The question here is at which biaxial strain in the (001) plane the density of ScMnNi2P2 (Pmn2_1) reaches 5.95 g/cm³, within 0.01 g/cm³. It is answered with SevenNet-0 calculations in SevenNet. Calculations for this entry are available only at 0, +1, +2 and +3 %.

The opening run is made at +3 % and comes out at 5.90 g/cm³. Given that stretching a crystal usually lowers its density, a result that is too low calls for a move toward +1 %. The run there gives 6.00 g/cm³.

By a linear estimate from the last two runs, the target should lie near +2.0 %. Using the closest available setting, +2 %, gives 5.95 g/cm³. This meets the target of 5.95 g/cm³ within the tolerance, and the search is complete.